Which strain along [100] under uniaxial stress gives As2S3 (P-1) an effective electron mass of 0.561 mₑ? The tolerance is 0.001 mₑ. Runs with LDA in GPAW 26.7.0 with local orbitals settle this. These calculations start from structures relaxed with PBE+D3(BJ). Each run must use one of the settings -2.25, -1.5, -0.75 and 0 %.

The first run, at −1.5 %, gives 0.617 mₑ. This is too high. One run does not show which way to go. A second run at −2.25 % gives 0.666 mₑ. A linear estimate from the last two runs puts the target near −0.64 %. The run is made at −0.75 %, the closest setting. The result is 0.561 mₑ. This meets the target. The answer is −0.75 %, with a value of 0.561 mₑ. The search took three runs.

The runs are summarized below. The rows follow the sequence of calculations.

```
strain (%)  electron mass (mₑ)
−1.5                     0.617
−2.25                    0.666
−0.75                    0.561
```